### Strain along [010] under uniaxial stress required for a target density in ZrTi5N6 (C2/m)

This record addresses the following question: at which strain along [010] under uniaxial stress does the density of ZrTi5N6 (C2/m) reach 5.873 g/cm³, within 0.006 g/cm³? The answer is determined by calculations with PET-OMAD-S in UPET. Calculations are available only at the following settings: -1.2, 0, +1.2 and +2.4 %.

The first run, at 0 %, gives 5.891 g/cm³. As stretching a crystal usually lowers its density, and the value obtained so far was too high, the search continued with +2.4 %. The result was 5.827 g/cm³. A straight line through the last two runs reaches the target at about +0.7 %. The nearest available setting is +1.2 %, which gives 5.859 g/cm³. For this entry no available setting is accepted. The target, 5.873 g/cm³, falls between the results at 0 % and +1.2 %, two neighbouring settings, and neither is within the tolerance. The closest value, 5.859 g/cm³, comes from +1.2 %. On a straight line between the two results the target corresponds to about +0.7 %.